We searched for the biaxial strain in the (0001) plane that brought the minimum direct gap of MgZnO2 (P3m1) to 3.345 eV, within 0.005 eV, using G0W0@PBE calculations in VASP. Structural relaxation had been carried out earlier with PBE, and the relaxed structures were used as given. Runs could be carried out only at 0, +1, +2 and +3 %.

Starting at 0 %, the calculation returned 3.414 eV.

The opening run sat at one end of the range of settings, and its result was too high. That left settings on one side only, and the run at +2 % that followed gave 3.345 eV.

With this result inside the tolerance, the search was complete after two runs.